The question is this. At which share of Ge replaced by Sn does the density of Mg2Ge (antifluorite) reach 3.410 g/cm³, within 0.020 g/cm³? We answer it with calculations using PBEsol in VASP. The available settings are limited to 0, 25, 50, 75 and 100 %. Other settings cannot be computed.

Our first run is at 100 %. It yields 3.627 g/cm³. The first setting tried was the outermost one available. The value it produced was too high. Only one direction is left open. The next run uses 75 % and returns 3.525 g/cm³. The last two runs define a straight line. It meets the target at about 47 %, so we take the nearest setting, 50 %. The result is 3.408 g/cm³. This meets the target of 3.410 g/cm³ within the tolerance. The search took three runs.

All runs mentioned above are shown in the table below. Their order follows the order of the work.

```
share replaced (%)  density (g/cm³)
100                           3.627
75                            3.525
50                            3.408
```